Which of the 12 films with (11-20) faces has a surface energy of 0.596 J/m²? A result within 0.100 J/m² is accepted, and the surface energy is obtained for each candidate separately from PBEsol calculations in VASP. Earlier calculations provide the mean nearest-neighbour distance for every candidate, as given in the following table.

```
candidate         crystal structure    film  mean nearest-neighbour distance (Å)
Co2Cu(11-20)              CdI2 type   4.9 Å                                 2.35
HfWCN(11-20)                   P3m1   5.9 Å                                 2.07
Al3CoCu(11-20)                 P3m1   6.1 Å                                 2.40
Sn2TeSe(11-20)                 R-3m   6.5 Å                                 2.93
GaAlSb2(11-20)                  R3m   6.5 Å                                 2.66
ZrBeSi(11-20)              P6_3/mmc   7.4 Å                                 2.35
GaInN2(11-20)                  R-3m   6.3 Å                                 2.01
AlIn2Sb2P(11-20)               P3m1   6.5 Å                                 2.61
CuIr(11-20)                    R-3m   5.3 Å                                 2.49
Cs2TiPCl(11-20)               P-6m2   8.5 Å                                 2.98
GaInBP3(11-20)                 P3m1   7.5 Å                                 2.16
MgZnTe2(11-20)                 P3m1  11.0 Å                                 2.64
```

Earlier results for films with (11-20) faces show that those with a larger mean nearest-neighbour distance mostly have a lower surface energy. This is used to guide the choice of the next candidate.

The first candidate chosen is Al3CoCu(11-20). Its surface energy is calculated as 1.780 J/m².

As the result is too high, GaAlSb2(11-20) is taken next, its mean nearest-neighbour distance of 2.66 Å being larger. The calculation gives 0.618 J/m².

The crystal sought has thus been found, after two runs.